At which strain along [100] under uniaxial stress does the volume per atom of CsLuC2O6 (C2/c) reach 14.976 Å³, within 0.010 Å³? Calculations with PBEsol in VASP answer this. Calculations can be done at -2, -1, 0, +1 and +2 % and at no other setting.

The first value, obtained at 0 %, is 15.067 Å³. It is known that stretching a crystal usually gives it more volume. With the current value too high, the search continues at -2 %, which yields 14.979 Å³. This is within the tolerance, and the search ends.